To find the share of N replaced by O that brings the lattice parameter a of TaMoN2 (Pmm2) to 2.8740 Å within 0.0020 Å, runs with PBE in VASP are made at several settings. Runs could be performed at 0, 6.25, 12.5 and 25 % and at no other settings.

At 6.25 %, the first run yields 2.8832 Å. This is too high, and one run does not show which way to go, so a second run is made at 0 %. It gives 2.8748 Å. Since this is within the tolerance of the target value, the search was complete after two runs.